### A target electron affinity among films that contain aluminium

Among 13 films that contain aluminium, we look for one with an electron affinity of 3.56 eV, to within 0.06 eV. Candidates are calculated one after another with LDA in CP2K 2026.2. Before these calculations, the structures were relaxed with r2SCAN. Previous calculations provide the band gap of all candidates. They are collected in the following table.

| candidate | crystal structure | film | band gap (eV) |
|---|---|---|---|
| Al3Ga2Sb5(11-20) | R3m | 8.7 Å | 0.72 |
| AlGa2In2P5(11-20) | R3m | 6.0 Å | 0.55 |
| AlGa2As3(11-20) | P3m1 | 8.0 Å | 1.06 |
| Al2Ga3As5(100) | I-4m2 | 8.0 Å | 1.05 |
| AlGa3PN3(010) | Cm | 5.0 Å | 1.29 |
| Sc3AlN4(010) | C2/m | 7.7 Å | 0.55 |
| ScAl2InN4(11-20) | P3m1 | 6.6 Å | 1.58 |
| Al2GaInN4(010) | Cm | 4.8 Å | 1.02 |
| Al2GaB3N6(10-10) | P31m | 12.8 Å | 2.65 |
| Al3Ga2As5(11-20) | R3m | 8.0 Å | 1.11 |
| Al2GaInSbAs3(010) | Cm | 8.3 Å | 1.06 |
| AlGaInAs3(10-10) | P6_3mc | 10.6 Å | 0.77 |
| Al2GaInSb4(010) | Cm | 6.6 Å | 0.15 |

In earlier results for films that contain aluminium, the band gap and the electron affinity mostly move in opposite directions: a larger band gap, a smaller electron affinity. This trend guides the search among the candidates.

We start with Al2Ga3As5(100). The result is 4.12 eV. The value is above the target. The next candidate, ScAl2InN4(11-20), has a larger band gap of 1.58 eV and yields 3.58 eV. This crystal meets the target 3.56 eV within the tolerance, so it is the one sought. The search ends after two runs.